Tuning the minimum direct gap of GeTe (R3m) by pressure

I searched for the pressure that gave GeTe (R3m) a minimum direct gap of 0.97 eV within 0.01 eV, calculating each setting with HSE06@PBE in GPAW. The geometries came from an earlier relaxation with r2SCAN. The calculations could only be run at 0, 0.5, 1 and 2 GPa.

The first run, at 0.5 GPa, gave 0.99 eV. The value was above the target, but a single run gave no direction, so I tried 0 GPa as well. That gave 1.05 eV. That moved away from the target, so I went to the other side, to 1 GPa, which gave 0.94 eV. No setting hit the target. The results for 0.5 GPa and 1 GPa, which are neighbours among the available settings, bracketed 0.97 eV, but neither was within the tolerance. The closest was 0.5 GPa at 0.99 eV, and a straight line between the two results reaches the target at about 0.70 GPa.

All runs mentioned so far are collected below in the order they were carried out.

| pressure (GPa) | minimum direct gap (eV) |
|---|---|
| 0.5 | 0.99 |
| 0 | 1.05 |
| 1 | 0.94 |